The question is which of 9 crystals that contain rhodium has a density of states near the Fermi level of 0.45 states/eV per atom within 0.02 states/eV per atom. To answer it, we calculate the density of states near the Fermi level with r2SCAN in GPAW, taking the candidates one by one.

Earlier calculations provide the mean nearest-neighbour distance for each of the candidates, and we collect these values in the table that follows.

| candidate | structure | mean nearest-neighbour distance (Å) |
|---|---|---|
| YRh2Ge2 | I4/mmm | 2.5897 |
| Al5Ni2Cu2Rh | Cm | 2.4273 |
| Al3CuRh | P-3m1 | 2.4799 |
| LaRhSn3 | I4mm | 2.7470 |
| CaRh2 | cubic Laves | 2.8164 |
| RhTe | rock salt | 2.7266 |
| Al5CoRh4 | P4/m | 2.5355 |
| Al6Cu2Rh | C2/m | 2.4971 |
| LiIn2Rh | Heusler | 2.8031 |

Our choice is guided by earlier results for crystals that contain rhodium, in which a larger mean nearest-neighbour distance mostly went along with a higher density of states near the Fermi level.

Beginning with CaRh2, we find a density of states near the Fermi level of 1.03 states/eV per atom. As the last result is too high, we pick Al3CuRh, whose mean nearest-neighbour distance of 2.4799 Å is smaller, and find 0.24 states/eV per atom. By a linear estimate from the last two results, the target should lie at a mean nearest-neighbour distance of about 2.5693 Å. The candidate left that comes nearest is YRh2Ge2, with 2.5897 Å, and its result is 0.46 states/eV per atom. The result lies close enough to the target of 0.45 states/eV per atom, and this crystal is therefore the one sought.